Using PBEsol in the unnamed plane-wave code, we look for the uniaxial strain along z at which the shortest interatomic distance of HgF2 (fluorite) equals 2.419 Å to within 0.001 Å. Keep in mind that calculations are available only at -0.5, 0, +2 and +2.5 %, so the answer has to be one of these settings.

A first run at 0 % gives 2.398 Å.

So far the result is too low. Recall that stretching a crystal usually moves its atoms apart. Following that, we try +2.5 % next and obtain 2.419 Å. This meets the target of 2.419 Å within the tolerance, so no further runs are needed.